Calculations with PBE in VASP 6.6.1 are used to find the biaxial strain in the (001) plane at which the mean nearest-neighbour distance of FeS2 (Pnnm) comes to 2.210 Å, allowing a deviation of 0.003 Å. Only the settings -2, -1, 0, +1 and +2 % are accessible to calculation.

The search begins at 0 %, where the value obtained is 2.228 Å. At this stage the result is too high. It is known that stretching a crystal usually moves its atoms apart, and the search therefore moves to −1 %, where the value is 2.208 Å. The result is thus close enough to the target, and the search is complete after two runs.